This section seeks the biaxial strain in the (001) plane that brings the density of InCuAgIr (Pmmm) to 12.812 g/cm³ within 0.020 g/cm³, using a series of vdW-DF-C09 calculations in SIESTA 5.4.2. The set of settings at which calculations were possible is limited to -2.25, -1.5, -0.75 and 0 %.

The starting point is -1.5 %, for which the calculation returns 12.864 g/cm³. Given that the present result is too high, and given that stretching a crystal usually lowers its density, the appropriate next setting is -0.75 %. It gives 12.777 g/cm³. No available setting meets the target. The target of 12.812 g/cm³ lies between the results for the neighbouring settings -1.5 % and -0.75 %, yet neither result falls within the tolerance. The closer of the two is -0.75 %, with 12.777 g/cm³. Linear interpolation between them reaches the target at approximately -1.05 %.